Task: which of 10 crystals that contain tantalum has a longitudinal speed of sound of 6.994 km/s, within 0.100 km/s? We calculate the longitudinal speed of sound with PET-MAD-S 1.6 in UPET 0.3.1, one candidate at a time. We already know the mean nearest-neighbour distance of every candidate from earlier calculations:

```
candidate  structure  mean nearest-neighbour distance (Å)
TaNbBiAs          Cm                                 2.67
TaWSi2Ge2       P4mm                                 2.66
TiTaNbC3        I4mm                                 2.18
TiTa2Si2      P4/mbm                                 2.50
Hf2TaNbN4      P-6m2                                 2.22
TaNb2AlW4     P4/mmm                                 2.77
TaRuP2          Pmm2                                 2.46
Ta2NbW2C5       R-3m                                 2.20
TaNbN2            Pc                                 2.21
TaW        CsCl type                                 2.80
```

For crystals that contain tantalum, earlier results show that a larger mean nearest-neighbour distance mostly goes with a lower longitudinal speed of sound. We use this to pick the next candidate.

The search begins with TiTa2Si2, which gives 5.791 km/s. This is too low. So we pick a crystal with a smaller mean nearest-neighbour distance: TaNbN2, with 2.21 Å. It gives 7.038 km/s. This is the crystal we were looking for.